# Determination of the biaxial strain in the (001) plane at which BPO4 (I-4) attains a prescribed minimum direct gap

The biaxial strain in the (001) plane at which the minimum direct gap of BPO4 (I-4) attains 8.404 eV, to within 0.010 eV, is to be determined. For this purpose, calculations are carried out with r2SCAN+D3(BJ) using VASP 6.6.1. The settings open to calculation are restricted to 0, +0.75, +1.5 and +2.25 %.

At 0 %, the first run yields 8.611 eV.

A value that is too high was obtained in the first run, which used the end point of the range of settings. The remaining settings all lie on one side of it, and +1.5 % is taken next. It gives 8.471 eV.

If the last two runs are joined by a straight line, the target is reached at about +2.22 %. The nearest setting that can be used is +2.25 %, where the value is 8.398 eV.

This is within the tolerance, and the search ends.